The aim is the strain along [0001] under uniaxial stress at which HfB2 (P6/mmm) has a minimum optical phonon frequency of 439 cm⁻¹, within 2 cm⁻¹. Runs with PBEsol in GPAW are used to find it. Runs are available only at -3, -1.5, 0, +1.5 and +3 %.

The first run, at 0 %, gives 451 cm⁻¹. With the result too high and only one run so far, a second is made at +3 %: 430 cm⁻¹. A straight line through the last two runs reaches the target at about +1.7 %. The nearest available setting, +1.5 %, gives 440 cm⁻¹. The target of 439 cm⁻¹ is met within the tolerance, and the search is complete.